This section follows a search for the share of Te replaced by P that gives AuTe2I (Pmma) a mean nearest-neighbour distance of 2.5428 Å, within 0.0200 Å, the mean nearest-neighbour distance being calculated with PBEsol in VASP. At our disposal are runs at the settings 0, 25, 50, 75 and 100 % and at no others, and it is within this set that the answer has to be found.

The search opens with a run at 100 %, which gives 2.4568 Å. The search began at an end of the available settings, where the result proved too low. With every remaining option on the opposite side, the natural next step was 50 %, and it produced 2.6424 Å.

On a linear estimate based on the last two runs the target lies at roughly 77 %. Of the settings available, 75 % comes closest, and there the result is 2.5437 Å. The result falls within the tolerance of the target, and the search is complete after three runs.

The table below summarises the full sequence of runs just described, from the first to the last.

| share replaced (%) | mean nearest-neighbour distance (Å) |
|---|---|
| 100 | 2.4568 |
| 50 | 2.6424 |
| 75 | 2.5437 |